## Tuning the volume per atom of Nb5CN4 (P-6m2) by varying the pressure

At what pressure does the volume per atom of Nb5CN4 (P-6m2) reach 10.40 Å³, to within 0.02 Å³? We answer this with calculations using PBEsol in VASP. Calculations are possible at 0, 3, 6 and 12 GPa, but not at any setting in between.

Starting at 0 GPa, we obtain 10.75 Å³.

Our value is too high. It is known that pressure lowers the volume per atom, so the search continues with 3 GPa. This gives 10.66 Å³.

From a straight line through the two most recent points, the target lies near 11.7 GPa. At 12 GPa, the nearest available setting, the result is 10.39 Å³.

The target of 10.40 Å³ is met within the tolerance, and the search ends here.